## Solving for thickness of a film with (010) faces: the electron affinity of NbAlO4 (Pnc2)

At which thickness of a film with (010) faces does the electron affinity of NbAlO4 (Pnc2) reach 4.573 eV, within 0.030 eV? LDA calculations in SIESTA answer this. All structures were relaxed with PBEsol before these calculations. Runs are possible at 4.6, 6.9, 9.2 and 11.5 Å, and at no other setting.

A first run at 9.2 Å returns 4.736 eV.

The result lies above the target. To find the direction, we run at 4.6 Å, which yields 5.092 eV.

The last step went the wrong way, so we try 11.5 Å, on the other side. It gives 4.564 eV.

With this run the target 4.573 eV is met within the tolerance. The search is complete after three runs.

All runs from the steps above appear below, in the order of calculation.

\begin{tabular}{lr}
\hline
thickness (Å) & electron affinity (eV) \\
\hline
9.2 & 4.736 \\
4.6 & 5.092 \\
11.5 & 4.564 \\
\hline
\end{tabular}